## Biaxial strain in the (001) plane required for a target effective electron mass of BaZrAl2O6 (P2_1/c)

The biaxial strain in the (001) plane is sought at which BaZrAl2O6 (P2_1/c) has an effective electron mass of 0.451 mₑ within 0.005 mₑ. Each run is a PBEsol calculation in VASP. Runs can be performed at -2.4, 0, +1.2 and +2.4 % and at no other setting.

At 0 %, the first result is 0.478 mₑ. Since the result is too high and the direction is not yet known, a second run at +2.4 % follows, giving 0.451 mₑ. This meets the target within the tolerance, and no further runs are needed.